For GaAlP2 (P-4m2), the electron affinity depends on the thickness of a film with (100) faces. We look for the setting that gives 5.02 eV, within 0.03 eV, using PBE in VASP 6.6.1. Runs can only be made at 5.8, 9.7, 13.6 and 17.5 Å.

A first calculation at 13.6 Å gives 4.46 eV.

That is too low. One run does not show which way to go, so a second run follows at 9.7 Å. It gives 4.50 eV.

The change helped, yet the target is still ahead. The next run, at 5.8 Å, yields 5.03 eV.

We are now within the tolerance, and the search is complete.

For reference, all of these runs are collected in the table that follows. They appear in the order in which they were carried out.

| thickness (Å) | electron affinity (eV) |
|---|---|
| 13.6 | 4.46 |
| 9.7 | 4.50 |
| 5.8 | 5.03 |